Na2CO3 (C2/m): setting the density by biaxial strain in the (010) plane

This entry tracks a search over biaxial strain in the (010) plane for Na2CO3 (C2/m). The target is a density of 2.60 g/cm³ within 0.01 g/cm³, and each run uses PBEsol in GPAW. Runs can be done at -1, 0, +1 and +2 % only.

Starting point +1 % yields 2.53 g/cm³. Result too low at this point. It is known that stretching a crystal usually lowers its density. Following that, 0 % was tried and gave 2.57 g/cm³. A straight line through the last two runs reaches the target near -0.8 %. The nearest available setting is -1 %, which gives 2.60 g/cm³. This meets the tolerance. Search finished.